### The bulk modulus of GaAs (zinc blende) as a function of share of Ga replaced by B: work so far

At which share of Ga replaced by B does GaAs (zinc blende) reach a bulk modulus of 139 GPa, within 4 GPa? We settle this with PBEsol calculations done in VASP 6.6.1. We can run the calculation at 0, 25, 50, 75 and 100 %, but not at settings between these values.

The first run, at 50 %, gives 96 GPa. Too low, and with one run we do not know in which direction to change the setting. The second run, at 25 %, gives 81 GPa. The last step went the wrong way, so the next run is at 75 %, on the other side. It gives 115 GPa. The last step went the right way but not far enough, so the next run is at 100 %, further on. It gives 141 GPa. We stop here. At 100 % the result is 141 GPa, close enough to 139 GPa, and four runs were needed. Interpolated between the calculated points, the value 139 GPa is reached at roughly 98.1 %.

The table below lists all runs described above, in the order in which they were made.

| share replaced (%) | bulk modulus (GPa) |
|---|---|
| 50 | 96 |
| 25 | 81 |
| 75 | 115 |
| 100 | 141 |